Finding the strain along [001] under uniaxial stress that gives ThOs2Si2 (I4/mmm) the wanted density

For ThOs2Si2 (I4/mmm), we search for the strain along [001] under uniaxial stress that gives a density of 12.653 g/cm³, within 0.010 g/cm³. Each run uses r2SCAN in the unnamed code. We pick the answer from -1.5, 0, +1.5 and +3 %, because those are the only settings we can run.

Starting at +3 %, we obtain 12.568 g/cm³. The current value is too low. Physics tells us that stretching a crystal usually lowers its density. On that basis we pick 0 % next and get 12.750 g/cm³.

Fitting a straight line to the last two runs puts the target near +1.6 %. We take +1.5 %, the closest setting, which yields 12.657 g/cm³. That is close enough to the target of 12.653 g/cm³, and the search ends.